Goal: find the thickness of a film with (001) faces at which the density of states near the Fermi level of WMo2 (I4/mmm) reaches 0.96 states/eV per atom, within 0.06 states/eV per atom. Calculations with PBEsol in GPAW answer this. The settings open to us are limited to 4.7, 9.4, 14.1 and 18.8 Å.

The first run, at 14.1 Å, gives 0.81 states/eV per atom.

That is too low, and one run does not show which way to go, so a second run is made at 9.4 Å. It gives 0.97 states/eV per atom.

Target reached within the tolerance after two runs, so no further runs are needed.